**Finding the biaxial strain in the (001) plane that gives SiGe2 (I4_1/amd) its target mean nearest-neighbour distance**

We want the biaxial strain in the (001) plane at which the mean nearest-neighbour distance of SiGe2 (I4_1/amd) comes to 2.4611 Å, give or take 0.0020 Å. Calculations with LAK in VASP should tell us. The choice is restricted to the settings we can actually run, which are 0, +1, +2 and +3 %.

Our first run is at +1 %. It comes out at 2.4508 Å. So far the result is too low. We know that stretching a crystal usually moves its atoms apart, so that points to +3 % as the next setting. It gives 2.4743 Å.

From the last two runs, a linear estimate lands at about +1.9 %. The closest setting we can use is +2 %. Result: 2.4624 Å. Close enough to the target of 2.4611 Å, so we are done after three runs.